Biaxial strain in the (010) plane as a means of setting the density of LiGaMo2O8 (P-1)

Using the unnamed code with PBEsol, we determine the biaxial strain in the (010) plane at which the density of LiGaMo2O8 (P-1) comes to 4.31 g/cm³, allowing a tolerance of 0.01 g/cm³. Runs are limited to -3.6, -2.4, -1.2 and 0 %, and no intermediate settings are available.

At 0 %, the starting point, the result is 4.24 g/cm³. Physically, stretching a crystal usually lowers its density. As the value so far is too low, the next run was made with -2.4 %, which yields 4.37 g/cm³. From the last two runs, a linear estimate puts the target at roughly -1.3 %. The run at -1.2 %, the nearest available setting, gives 4.31 g/cm³. This agrees with the target of 4.31 g/cm³ within the tolerance, and the search ends after three runs.

The table below gives the complete set of runs described here, in chronological order.

\begin{tabular}{lr}
\hline
strain (\%) & density (g/cm³) \\
\hline
0 & 4.24 \\
-2.4 & 4.37 \\
-1.2 & 4.31 \\
\hline
\end{tabular}